### Finding the right band gap among crystals that contain hafnium

To find which of 10 crystals that contain hafnium has a band gap of 2.772 eV within 0.200 eV, we run r2SCAN calculations in GPAW, one candidate at a time.

For reference, the following table lists the formation energy of each candidate, taken from earlier calculations.

```
candidate    structure  formation energy (eV/atom)
HfCd2SnO6         C2/m                      -2.187
ZrHf2O6          P-3m1                      -3.719
Hf4Ti2CN5        P-3m1                      -1.634
Zr3Hf2O10         C2/m                      -3.714
HfSi2SnO8         Imm2                      -2.653
Zr2HfS6          P-3m1                      -1.526
La4HfTi3O14       R-3m                      -3.633
Hf2N            rutile                      -1.349
HfTaVC2            R3m                      -0.676
Hf2SiSnO8         Pmmm                      -2.880
```

Among crystals that contain hafnium, earlier results indicate that the formation energy and the band gap tend to move in opposite directions. This is used to guide the choice.

First up is Hf2N, which gives 0.000 eV. That is too low, so we turn to a crystal with a lower formation energy: Hf2SiSnO8, whose formation energy is -2.880 eV/atom. It gives 2.680 eV. That settles it: this is the crystal the search set out to find.